Using PySCF with RPBE, we determine the thickness of a film with (110) faces at which the electron affinity of CsCl (CsCl type) comes to 0.788 eV, allowing a tolerance of 0.007 eV. All structures used here were relaxed beforehand with r2SCAN. Runs are limited to 5.6, 8.4, 11.2 and 14.1 Å, and no intermediate settings are available.

A first calculation is made at 11.2 Å and gives 0.803 eV. This is too high, and a single run does not show which way to go, so a second run is made at 8.4 Å. It gives 0.873 eV. Since the last step moved away from the target, the next setting is 14.1 Å, in the opposite direction. The result is 0.785 eV. With this, the target of 0.788 eV is met within the tolerance, and the search stops here.